The question is at which strain along [0001] under uniaxial stress the volume per atom of Sr2InTlHg4 (R-3m) reaches 26.038 Å³, within 0.020 Å³. We answer it with PBEsol calculations in VASP. Only the settings -3.6, -2.4, -1.2 and 0 % can be used here, so any value in between has to be judged from these runs.

A first calculation at 0 % returns 26.134 Å³. At this point the result is too high. It is known that stretching a crystal usually gives it more volume. Following that, the next run uses -1.2 %, and the value there is 26.047 Å³. This falls inside the tolerance, so no further runs are needed. In total the search took two runs.